The task is to find, among 10 crystals with the half-Heusler structure, a crystal whose elastic constant C12 is 129 GPa within 5 GPa. Each candidate is computed in turn with PBE in GPAW. Earlier calculations give the following values of mean nearest-neighbour distance for the candidates.

```
candidate  mean nearest-neighbour distance (Å)
ZnAlAu                                   2.634
PtMoSi                                   2.565
PdMoSi                                   2.566
NiMoSi                                   2.427
HfNiGe                                   2.541
TaRuSb                                   2.677
LiMgBi                                   2.842
InAgSn                                   2.972
TaNiSi                                   2.455
KInSn                                    3.227
```

For crystals with the half-Heusler structure, a larger mean nearest-neighbour distance mostly goes with a lower elastic constant C12, as earlier results show. We use this to choose. A first calculation on KInSn returns 10 GPa. To bring the value up, the next candidate has a smaller mean nearest-neighbour distance: TaRuSb (2.677 Å). It returns 132 GPa. So TaRuSb is the answer, with 132 GPa, found after two runs.